PtS (P4_2/mmc): vary pressure until the Poisson's ratio is 0.45 (tolerance 0.01). Calculated with PBEsol using Quantum ESPRESSO. Runs are available only at 0, 3, 6 and 12 GPa.

Run 1, at 0 GPa: 0.39. Result of the first run is below the target. That run already sat at the limit of the range, so the search can only move one way. 3 GPa gives 0.41.

Right direction, not far enough. Next at 6 GPa: 0.42. From a linear fit to the last two runs, target near 15.0 GPa. Closest setting 12 GPa gives 0.44. The result is close enough to 0.45. Search ends.